Matching the mean nearest-neighbour distance of Si4GeSnC4 (Imm2) to a target by changing the biaxial strain in the (001) plane

We search for the biaxial strain in the (001) plane that brings the mean nearest-neighbour distance of Si4GeSnC4 (Imm2) to 1.9972 Å ± 0.0020 Å. All runs use GFN1-xTB in tblite 0.8.0. Only the settings -2, -1, 0, +1 and +2 % can be used.

A first calculation at 0 % yields 2.0007 Å. The last result is too high, and stretching a crystal usually moves its atoms apart. The next setting is -2 %. It yields 1.9858 Å. The target lies between the results at -2 % and 0 %. The next run is at -1 %, between the two. It gives 1.9931 Å. The search ends without a match. The target of 1.9972 Å sits between the results for -1 % and 0 %. These settings are adjacent, and neither result is close enough. The best is 0 %, giving 2.0007 Å. Interpolating linearly gives an estimate of about -0.5 %.